# Screening crystals of space group I4/mmm by Debye temperature

Task: find, among 15 crystals of space group I4/mmm, a crystal whose Debye temperature is 224 K (tolerance 10 K). Method: PET-OMAD-S, program: UPET, one candidate per run. Previous calculations provide the mean nearest-neighbour distance of all candidates. They are collected in the following table.

```
candidate  mean nearest-neighbour distance (Å)
Al3Cu                                     2.75
Sn4PbS5                                   2.85
SrCu2Si2                                  2.56
Hf2TiN3                                   2.16
TaSi2                                     2.67
Hf2TaC3                                   2.24
Sc2AlN3                                   2.09
SrFe2P2                                   2.37
HfTa3C4                                   2.23
TaAs2                                     2.74
NbW2                                      2.74
YAu2                                      2.98
SrRh2P2                                   2.51
Ta3W2C5                                   2.18
BaFe2P2                                   2.40
```

The choice is guided by earlier results for crystals of space group I4/mmm: in these, a larger mean nearest-neighbour distance mostly comes with a lower Debye temperature.

The first candidate is SrCu2Si2. Its Debye temperature comes out at 428 K.

Too high, so a larger mean nearest-neighbour distance is chosen: YAu2, at 2.98 Å. Result: 223 K.

The result is within the tolerance, so this is the crystal that was looked for.